**Screening crystals of the Cu3Au type that contain lanthanum by shear modulus**

Among 10 crystals of the Cu3Au type that contain lanthanum, we look for a shear modulus of 10.30 GPa within 0.80 GPa, running PBEsol calculations in VASP 6.6.1 for one candidate at a time.

For each candidate, the formation energy is already known from earlier calculations:

| candidate | formation energy (eV/atom) |
|---|---|
| LiLa3 | 0.15 |
| SrLa3 | 0.14 |
| LaHg3 | -0.43 |
| La3Pb | -0.42 |
| LaIn3 | -0.53 |
| LaY3 | 0.03 |
| LaGe3 | -0.50 |
| LaTl3 | -0.40 |
| La3Y | 0.01 |
| La3Mg | -0.02 |

Earlier results for crystals of the Cu3Au type that contain lanthanum show that those with a higher formation energy mostly have a lower shear modulus, and this guides the choice.

1. The first candidate is SrLa3, and its shear modulus comes out at 13.98 GPa.
2. The result is too high, so we move to a crystal with a higher formation energy: LiLa3, with 0.15 eV/atom. It gives 10.30 GPa.

With this result the crystal matches 10.30 GPa, and the search stops after two runs.